The exercise asked which of 14 crystals that contain rhodium had a maximum atomic spin moment of 1.5 μB, within 0.1 μB. The maximum atomic spin moment was calculated with PBEsol in Quantum ESPRESSO, one candidate at a time.

The table below lists the density of states near the Fermi level of each candidate, taken from earlier calculations.

| candidate | structure | DOS within 0.2 eV of the Fermi level (states/eV per atom) |
|---|---|---|
| Co2PtRh | R-3m | 1.196 |
| AlCo2Rh | R-3m | 1.213 |
| AlFePdRh | Pmmm | 0.872 |
| Co2RhRu | R-3m | 1.373 |
| Co2RhRu | P3m1 | 1.050 |
| Al3CoRh4 | P3m1 | 0.673 |
| Fe3RhN | Pm-3m | 0.962 |
| MnRh2Ge | Heusler | 0.510 |
| Co3PtRh | R3m | 1.186 |
| CuRh | WC type | 1.373 |
| Ni2Cu2Rh | I4/mmm | 1.431 |
| FeRhGe | P-62m | 0.704 |
| CoRh | C2/m | 1.560 |
| AlCoRh | P3m1 | 0.889 |

The choice was guided by earlier results for crystals that contain rhodium: among them, a higher density of states near the Fermi level mostly came with a smaller maximum atomic spin moment. We began with Co3PtRh and obtained 1.9 μB. Since the last result was too high, a candidate with a higher density of states near the Fermi level was taken. For Co2RhRu (R-3m) (1.373 states/eV per atom), 1.5 μB was obtained. With the value inside the tolerance around the target of 1.5 μB, this crystal was the answer, found after two runs.